Which of 13 films that contain niobium has an electron affinity of 3.917 eV, within 0.100 eV? To answer this, the electron affinity is computed with r2SCAN, using GPAW, for one candidate at a time. Earlier calculations give the band gap of each candidate, as listed in the following table.

```
candidate       crystal structure    film  band gap (eV)
Ba2YNbO6(110)               Fm-3m   6.0 Å           2.72
NbSi2BiO8(100)              I-4m2   6.8 Å           2.48
ScNbO4(001)                  P2/c   7.6 Å           3.19
HfNbNO3(100)                 P2_1   9.9 Å           2.92
NbVO4(100)                P-42_1m   9.4 Å           0.58
NbVBi2O8(100)               I-4m2  11.1 Å           2.84
NbN(110)                   I4_1md   6.1 Å           0.31
YNbO4(010)                   Imm2   6.6 Å           4.67
TaNbO5(010)                P2_1/m   7.7 Å           2.91
NbCrO4(100)                 I-4m2   7.7 Å           1.28
NbVO5(010)                     Cm   5.6 Å           2.03
TaNbAsP(010)                 Imm2   3.4 Å           0.17
Nb2O5(110)                   C2/m   7.3 Å           3.14
```

Earlier results for films that contain niobium show that those with a larger band gap mostly have a smaller electron affinity. This guides the choice of candidates.

The first calculation is made for NbVO4(100) and yields 5.008 eV. Because the last result is too high, the search moves to a crystal with a larger band gap, namely NbVO5(010) (2.03 eV). The result is 4.808 eV. This is too high, so the next candidate should have a larger band gap: ScNbO4(001), with 3.19 eV. It gives 3.579 eV. Drawing a straight line through the two most recent results points to a band gap near 2.87 eV. Among the crystals left, NbVBi2O8(100), at 2.84 eV, is nearest, and its result is 4.636 eV. A straight line through the last two results places the target at a band gap of about 3.08 eV. Of the remaining candidates, Nb2O5(110) comes nearest, with 3.14 eV, and it gives 3.946 eV. This is close enough to the target of 3.917 eV, and the search among the crystals ends here.